Choice of biaxial strain in the (0001) plane for a target density in Al3Ga5Se8 (P3m1)

We look for the biaxial strain in the (0001) plane at which Al3Ga5Se8 (P3m1) has a density of 4.372 g/cm³, within 0.010 g/cm³. The runs use PBE+D3(BJ) in the unnamed plane-wave code. The set of settings for which results can be obtained is limited to -2, -1, 0, +1 and +2 %.

A first calculation at 0 % returns 4.501 g/cm³.

The current result is too high. It is known that stretching a crystal usually lowers its density. The search therefore moves to +1 %, which yields 4.437 g/cm³.

A straight line through the last two runs reaches the target at about +2.0 %. The nearest available setting is +2 %, which gives 4.375 g/cm³.

The result lies within the tolerance, and the search stops here, after three runs.